MnFeCo3Ni3 (P-4m2): finding the pressure that gives the wanted net spin moment per atom

I wanted the pressure at which MnFeCo3Ni3 (P-4m2) has a net spin moment per atom of 1.36 μB, to within 0.01 μB. To find it, I ran PBEsol in VASP 6.6.1. The only settings available for runs are 0, 3, 6 and 12 GPa.

The first run, at 0 GPa, gives 1.39 μB. Since the starting setting was already an extreme one and the result was too high, I could only move in one direction. The next run, with 3 GPa, gives 1.36 μB. With 1.36 μB at 3 GPa, the target of 1.36 μB is met. I needed two runs.